Search over share of S replaced by Se for a target mean nearest-neighbour distance of SnS2 (Fd-3m)

Calculations with HSE06 in the unnamed plane-wave code are used to find the share of S replaced by Se at which the mean nearest-neighbour distance of SnS2 (Fd-3m) comes to 2.711 Å, within 0.007 Å. The runs are limited to 0, 25, 62.5, 87.5 and 100 %, and no other settings can be calculated.

A first run was made at 0 %, giving 2.567 Å.

As the value from the first run, made at the edge of the available settings, was too low, only settings on one side are left to be considered. The run with 25 % gives 2.592 Å.

The direction of the last step was correct, but it did not go far enough. At 62.5 %, further on, 2.630 Å was obtained.

The next run was made further along, at 87.5 %, because the last step had not gone far enough. It gave 2.667 Å.

Since the last step moved in the right direction but fell short, a run further on, at 100 %, was made and gave 2.710 Å.

The tolerance is met, so the search is ended here.

The runs reported so far are collected in the following table, in the order in which they were made.

```
share replaced (%),mean nearest-neighbour distance (Å)
0,2.567
25,2.592
62.5,2.630
87.5,2.667
100,2.710
```